**Which pressure brings ReO3 (ReO3 type) to the target maximum zone-centre phonon frequency without LO shift?**

The aim is to find the pressure at which ReO3 (ReO3 type) reaches a maximum zone-centre phonon frequency without LO shift of 797 cm⁻¹, to within 7 cm⁻¹. We use PBEsol calculations, run in VASP 6.6.1. The settings we can compute are limited to 0, 5, 10 and 20 GPa.

Our first run is at 0 GPa and gives 722 cm⁻¹. A first run at the outermost setting gave a value that was too low. The only way to go from there is toward the other end, so we tried 5 GPa next and got 759 cm⁻¹. Following a straight line through the last two runs, the target falls at about 10.1 GPa. So the next run is at 10 GPa, the nearest available setting, giving 793 cm⁻¹. That is within the tolerance, so the search stops here.

Below is the full list of runs described so far, in the order in which they were made.

<table>
<tr><th>pressure (GPa)</th><th>max. phonon at Γ, no LO shift (cm⁻¹)</th></tr>
<tr><td>0</td><td>722</td></tr>
<tr><td>5</td><td>759</td></tr>
<tr><td>10</td><td>793</td></tr>
</table>